Finding the share of Si replaced by Ge at which Si3N4 (I-43d) reaches a target static permittivity

Using PBE in VASP, we search for the share of Si replaced by Ge at which the static permittivity of Si3N4 (I-43d) equals 12.3 to within 0.1. In answering this, we are restricted to the settings at which a run can be made, namely 0, 16.7, 66.7, 83.3 and 100 %.

Starting at 83.3 %, we obtain 11.6. That lies below the target. With only one run we do not yet know which way to move, so we add a run at 66.7 %, which yields 11.0.

That step moved away from the target, so the next run is at 100 %, on the other side, and it yields 12.3. This meets the target of 12.3 within the tolerance, which brings the search to an end.